Finding the strain along [100] under uniaxial stress at which CdGe2SnO7 (C2) reaches a target uniaxial stress

At which strain along [100] under uniaxial stress does the uniaxial stress of CdGe2SnO7 (C2) come to 1.9 GPa, within 0.2 GPa? This was determined from MACE-MPA-0 calculations in MACE. Only the settings -2, -1, +1 and +2 % are accessible in the present set of runs.

Starting from -1 %, we obtain -1.2 GPa. At this stage the result was too low. It is known that more stretching needs more tensile stress, so +1 % was chosen next, giving 1.2 GPa. At +2 %, the setting closest to the linear estimate of +1.6 %, the result is 2.3 GPa. The search ended without a match. Although the target of 1.9 GPa falls between the results for +1 % and +2 %, which are adjacent settings, both lie outside the tolerance. Of the two, +2 % comes closest (2.3 GPa). A straight line between them reaches the target at roughly +1.6 %.